At which strain along [100] under uniaxial stress does the density of SiGeO4 (I-4) come to 2.886 g/cm³, within 0.004 g/cm³? Calculations with MACE-MPA-0, run in MACE, are used to settle this. Calculations are limited to a fixed set of settings, namely -3, -2, -1 and 0 %.

Starting at 0 %, the workflow obtains 2.801 g/cm³.

The value obtained so far is too low. Because stretching a crystal usually lowers its density, the search moves to −1 %, which gives 2.829 g/cm³.

The linear estimate from the last two runs is about −3.0 %. Taking the nearest available setting, −3 %, the calculation gives 2.886 g/cm³.

Since the result falls inside the tolerance, the search is complete after three runs.